This section searches for the biaxial strain in the (0001) plane that brings the volume per atom of NaRhO2 (R-3m) to 11.18 Å³, to within 0.02 Å³, using PBE calculations in SIESTA. For this question the available settings are -0.75, 0, +0.75 and +1.5 %. No other values can be computed.

The first run, at -0.75 %, gives 11.12 Å³. It is known that stretching a crystal usually gives it more volume. As the value obtained so far is too low, the search moves to 0 %, and the result there is 11.22 Å³. No setting reaches the target of 11.18 Å³. The neighbouring settings -0.75 % and 0 % give results on either side of it, but neither lies within the tolerance. The closer of the two is 0 %, with 11.22 Å³. A straight line between the two results crosses the target at about -0.30 %.